Here is a search problem. Which of these 8 crystals of four elements has a formation energy of -2.1891 eV/atom to within 0.1000 eV/atom? We answer it with Quantum ESPRESSO 7.5 at the PBE level, one candidate after another.

Here is the mean nearest-neighbour distance of each candidate, taken from earlier calculations.

```
candidate           mean nearest-neighbour distance (Å)
Na2TaNbO6 (C2)                                   2.0496
ZrHfSi2O8 (I-4)                                  1.7462
VMo2Si5Ge (I4mm)                                 2.6000
Sr2HfPbO6 (Pmm2)                                 2.1869
Zn2InAgSe4 (I-42m)                               2.5366
HfTi3VN5 (R3m)                                   2.1318
HfTa2Nb2C5 (Imm2)                                2.2426
Zr2HfTiO8 (P-1)                                  2.0276
```

Earlier results for crystals of four elements show that those with a larger mean nearest-neighbour distance mostly have a higher formation energy. We use this to guide the choice. Our first calculation is for VMo2Si5Ge, and it gives a formation energy of -0.4079 eV/atom. That's above the target. Next is Na2TaNbO6, whose mean nearest-neighbour distance is smaller at 2.0496 Å, and it gives -2.5215 eV/atom. Drawing a straight line through the last two points, we expect the target near a mean nearest-neighbour distance of 2.1362 Å. The closest candidate left is HfTi3VN5, at 2.1318 Å. Its result is -1.5587 eV/atom. The search ends without finding a suitable crystal. By our rule and the values computed so far, the mean nearest-neighbour distance should lie between 2.0496 Å and 2.1318 Å, yet none of the remaining candidates falls there. The closest result was for Na2TaNbO6, which gave -2.5215 eV/atom.